## Selecting from copper vacancies in crystals that contain oxygen by their defect formation energies

The target is a defect formation energy of 0.82 eV, with a tolerance of 0.05 eV, and the candidates are 11 copper vacancies in crystals that contain oxygen. Their defect formation energy is calculated one by one with SevenNet-0 in SevenNet.

The following table collects the outward shift of the neighbours of every candidate, taken from earlier calculations.

```
candidate   crystal structure                                                                               defect  mean outward shift of neighbours (Å)
Sr2CuAsO6               Fm-3m                                                         Cu vacancy, cell of 39 atoms                                  0.10
LaCuO2                   R-3m                                                         Cu vacancy, cell of 31 atoms                                  0.23
Cu2O                     Cmme  Cu vacancy (site 2 of 2), +2.4% biaxial strain in the (110) plane, cell of 23 atoms                                 -0.06
InCuO2               P6_3/mmc                                                         Cu vacancy, cell of 31 atoms                                  0.10
GaInCu2O4                C2/m                                                         Cu vacancy, cell of 31 atoms                                  0.05
Cu4O3                I4_1/amd                                           Cu vacancy (2-fold site), cell of 27 atoms                                  0.09
CuBiSeO                P4/nmm                                                         Cu vacancy, cell of 31 atoms                                 -0.04
GaCuO2               P6_3/mmc                                                         Cu vacancy, cell of 31 atoms                                  0.06
CuScO2                   R-3m                                                         Cu vacancy, cell of 27 atoms                                  0.07
AlIn2Cu3O6               C2/m                                           Cu vacancy (4-fold site), cell of 35 atoms                                  0.08
Mg3CuO4                 Pm-3m                                                         Cu vacancy, cell of 31 atoms                                  0.18
```

Earlier results suggest a useful rule for copper vacancies in crystals that contain oxygen: where the outward shift of the neighbours is larger, the defect formation energy is mostly higher as well. The search followed this rule in choosing candidates. Starting with the Cu vacancy in Cu2O, the calculated defect formation energy is -0.28 eV. The value falls short of the target, and the search therefore moves to a larger outward shift of the neighbours. For the Cu vacancy in GaInCu2O4, with an outward shift of the neighbours of 0.05 Å, the result is 0.83 eV. This crystal therefore meets the target of 0.82 eV, and no further candidates need to be examined.